This part looks for a crystal among 10 crystals that contain oxygen whose effective electron mass is 0.346 mₑ, with a tolerance of 0.010 mₑ. Candidates are calculated one after the other with PBE+D3(BJ), using ABINIT.

The band gap of each candidate is already known from earlier calculations and is listed in the table below.

```
candidate,structure,band gap (eV)
SiCO4,Cmmm,1.965
LiHO,P4/nmm,4.379
Bi4BrCl3O4,I4mm,2.453
MgAl2SiO6,P-3m1,1.463
As2IBrO2,P4mm,0.363
Ge2CO2,I-4m2,1.469
BeO,wurtzite,7.719
Bi4Br3ClO4,I4mm,2.228
Bi2IBrO2,P4mm,1.581
Sb2IBrO2,P4mm,1.258
```

Among crystals that contain oxygen, a larger band gap has mostly been found together with a larger effective electron mass in earlier results, so this helped decide which candidate to try next.

1. The first calculation is for MgAl2SiO6 and gives 0.470 mₑ.
2. The result lies above the target, so As2IBrO2 is tried next, as its band gap is smaller (0.363 eV). It gives 0.274 mₑ.
3. The last two results give a straight line. The target lies at a band gap of about 0.767 eV. Of the candidates left, Sb2IBrO2 is closest (1.258 eV). It gives 0.363 mₑ.

At this point the search has to end. The results so far, read together with the rule we followed, point to a band gap somewhere between 0.363 eV and 1.258 eV, but there is no candidate left to try in that interval. Of the three runs, the one for Sb2IBrO2 came nearest, giving 0.363 mₑ.